At which strain along [0001] under uniaxial stress does the mean nearest-neighbour distance of Zr6CN3 (R3) reach 2.287 Å, within 0.001 Å? Calculations with r2SCAN in VASP answer this. The choice of setting is restricted to 0, +0.75, +1.5 and +2.25 %.

First run: 0 %, with 2.274 Å. The current value is too low. It is known that stretching a crystal usually moves its atoms apart, so the search moves to +0.75 % and obtains 2.279 Å. A linear estimate from the last two runs puts the target near +1.95 %. The closest setting available is +2.25 %, which gives 2.287 Å. The result is within the tolerance, so the search stops here, after three runs.

The table lists every run above in the order in which it was made.

```
strain (%)  mean nearest-neighbour distance (Å)
0                                         2.274
0.75                                      2.279
2.25                                      2.287
```